**Crystals of four elements: screening by shear modulus**

Using SevenNet-0 in SevenNet 0.13.0, candidates from 11 crystals of four elements are calculated one after the other until one has a shear modulus within 2 GPa of 17 GPa. Earlier calculations already give the volume per atom of every candidate, listed below.

```
candidate	structure	volume per atom (Å³)
Al3SbAsP	Cm	24.3
ScTiAl2O6	R3	10.0
Al3InBP5	Cm	19.6
ZrCoRuSi2	I-4m2	14.7
Al5GaAs2N4	P31m	14.5
CoNiMoSi6	P3m1	13.9
Al5Ga3SbP7	Cm	21.7
La2LuScO6	Pm	14.7
Ga3InSb2As2	Cm	28.3
Ni2PtRh2Ru	C2/m	13.3
ZrCo6Si3Ge3	P-6m2	12.8
```

Among crystals of four elements, a larger volume per atom has mostly gone with a lower shear modulus in earlier results, so the choice is made with that in mind.

1. First candidate: ScTiAl2O6, with a shear modulus of 81 GPa.
2. With the value too high, Ga3InSb2As2 comes next for its larger volume per atom of 28.3 Å³, and it gives 17 GPa.

Close enough to 17 GPa. This crystal is the one, found after two runs.